For WMoN2 (Pmm2), the strain along [100] under uniaxial stress is varied until the Fermi velocity is within 0.005 ×10⁵ m/s of 5.537 ×10⁵ m/s. The runs use r2SCAN in VASP. The available settings are limited to -1.5, -0.75, 0, +0.75 and +1.5 %.

The first run, at 0 %, gives 5.571 ×10⁵ m/s. Since the result is too high and the direction of change is unknown from one point, a run at +1.5 % is added. It yields 5.534 ×10⁵ m/s.

This run is within the tolerance. No further settings are tried. Exactly 5.537 ×10⁵ m/s would correspond to about +1.378 %, by interpolation between runs.